### Matching a wanted mean nearest-neighbour distance within a set of crystals that contain iridium

Which of 14 crystals that contain iridium has a mean nearest-neighbour distance of 2.778 Å, within 0.020 Å? We calculate the mean nearest-neighbour distance for one candidate at a time, with PBEsol in VASP 6.6.1. The table gives the known mean atomic mass of each candidate.

```
candidate	mean atomic mass (u)
NdIrO3 (cubic perovskite)	76.9
Al5Cu4Ir3 (Cmm2)	80.5
NiPd3Ir2Si3 (Pm)	94.1
MgZrInIr (F-43m)	105.6
Al8Cu2PtIr (P422)	60.9
Cr3Ir (Pm-3n)	87.1
Al2CuIr (P4mm)	77.4
CoNiPt2Ir4Si8 (Cm)	93.8
VIr (P4/mmm)	121.6
CaZrIr4 (F-43m)	150.0
Ce2FeIrSi2 (P-4m2)	97.4
Co2NiIrGe4 (P4/mmm)	82.4
La2CuIrSb4 (P-4m2)	127.6
LuIr2Si2 (I4/mmm)	123.1
```

The mean atomic mass helps us here. In earlier results for crystals that contain iridium, crystals with a higher mean atomic mass mostly also had a larger mean nearest-neighbour distance. The search begins with LuIr2Si2, which gives 2.507 Å. Too low. We need a higher mean atomic mass, so we take CaZrIr4 (150.0 u). It gives 2.768 Å. It is within the tolerance, so the search ends with this crystal.